## On the formation energy of crystals that contain hafnium and the search for a target value

To identify which of 12 crystals that contain hafnium has a formation energy of -1.1097 eV/atom within 0.1000 eV/atom, we compute the formation energy of individual candidates sequentially with r2SCAN in VASP 6.6.1.

Earlier calculations provide the mean nearest-neighbour distance for every candidate, as summarised in the following table.

\begin{tabular}{lr}
\hline
candidate & mean nearest-neighbour distance (Å) \\
\hline
HfVO4 (P-42\_1m) & 1.9472 \\
Ba2ScHfO6 (Fm-3m) & 2.2510 \\
Hf3P4 (I-43d) & 2.6571 \\
ZrHf6SnO16 (Amm2) & 2.0359 \\
Hf2Mo2CN3 (R-3m) & 2.2071 \\
Sr2HfPbO6 (C2/m) & 2.1623 \\
Hf2TiGeO8 (Cm) & 1.8953 \\
HfTiTa4Nb4C10 (P2/m) & 2.2210 \\
HfO2 (rutile) & 2.0785 \\
Zr3Hf2CN4 (R-3m) & 2.2851 \\
ZrHfN2 (P4/nmm) & 2.2414 \\
SrHf5 (P2/m) & 3.0552 \\
\hline
\end{tabular}

For crystals that contain hafnium, prior data suggest that the mean nearest-neighbour distance and the formation energy rise together: a larger mean nearest-neighbour distance mostly coincides with a higher formation energy. This relation is used to guide the search. For the first candidate, Zr3Hf2CN4, the calculation yields -1.8547 eV/atom. The value lies below the target. The next candidate, Hf3P4, has a larger mean nearest-neighbour distance of 2.6571 Å and gives -1.1061 eV/atom. Accordingly, this is the crystal in question, and the search ends here.